Setting the band gap of Al2AsP (R3m) by varying the shear strain between [0001] and [1-100]

In this section I look for the shear strain between [0001] and [1-100] that brings the band gap of Al2AsP (R3m) to 1.347 eV, within 0.007 eV, with calculations done in FLEUR at the PBE level. All calculations were done on structures that had previously been relaxed with PBEsol. Only the settings 0, +1.2, +2.4 and +3.6 % were available for the runs.

At +2.4 %, the first calculation gives 1.302 eV. The result is below the target, but with only one run it is not clear in which direction to change the setting, so I ran a second calculation at 0 %, giving 1.378 eV. A linear estimate from the last two runs puts the target near +1.0 %, so I chose the nearest available setting, +1.2 %, where the result is 1.342 eV. Since this result lies within the tolerance, the search was complete after three runs.